We want the band gap of Al5GaAs3P3 (P3m1) to come to 1.22 eV, give or take 0.01 eV, and we look for the pressure that does this. Each run is a PBEsol calculation in SIESTA. The crystal structures were relaxed beforehand with a different method, r2SCAN. Only 0, 1, 2 and 4 GPa can be chosen as settings for a run.

We start at 0 GPa and obtain 1.26 eV.

With the first run at one end of the range giving too high a value, the search can only continue toward the other end. The next step is 2 GPa, which yields 1.22 eV.

The target is met at 2 GPa, where the result is 1.22 eV. In all we needed two runs.